Locating the strain along [001] under uniaxial stress at which C (diamond) attains a prescribed mean nearest-neighbour distance

The question here is at which strain along [001] under uniaxial stress the mean nearest-neighbour distance of C (diamond) reaches 1.544 Å, within 0.001 Å, and calculations with PBEsol in GPAW are used to answer it. At our disposal are runs at the settings -0.8, 0, +0.8 and +1.6 % and at no others, and it is within this set that the answer has to be found.

At 0 %, the starting point, the result is 1.538 Å. It is known that stretching a crystal usually moves its atoms apart. With the current value too low, this fixes the side on which the search must continue, and the run with +1.6 % returned 1.544 Å. This lies within the tolerance, and the search ends here.